### Biaxial strain in the (001) plane as a handle on the volume per atom of NaF (rock salt)

So, for NaF (rock salt), we're looking for the biaxial strain in the (001) plane where the volume per atom comes out at 11.994 Å³, within 0.020 Å³. Each run is a PET-MAD-S 1.6+D3(BJ) calculation in UPET. Here the choice is fixed in advance: a run is possible at -0.5, 0, +0.5 and +1 % and at no other setting.

We start at 0 % and get 11.893 Å³. Here is the reasoning. The value is too low, and stretching a crystal usually gives it more volume. Following that, we pick +0.5 % and get 11.995 Å³. Close enough to 11.994 Å³, and the search ends after two runs.